We look for a crystal among 8 crystals of space group C2/m that contain tungsten with a density of states near the Fermi level of 0.257 states/eV per atom, to within 0.010 states/eV per atom. Each candidate is calculated separately, using LDA in GPAW. The geometries used here come from an earlier relaxation with PBE.

The table below lists the mean atomic mass of each candidate, which is already known.

| candidate | mean atomic mass (u) |
|---|---|
| TiAl6W | 49 |
| W2MoSi6 | 70 |
| Ca2WN2 | 58 |
| TiW4 | 157 |
| TiGa6W | 81 |
| W4Mo | 166 |
| NbW4 | 166 |
| TiIn6W | 115 |

For crystals of space group C2/m that contain tungsten, earlier results suggest that the density of states near the Fermi level is mostly higher when the mean atomic mass is higher. The choice of candidates follows this trend.

1. We start with TiIn6W, which gives 0.585 states/eV per atom.
2. Since the value is too high, we pick TiAl6W, whose mean atomic mass is lower at 49 u. The calculation gives 0.255 states/eV per atom.

This crystal therefore meets the target of 0.257 states/eV per atom, and the search is complete after two runs.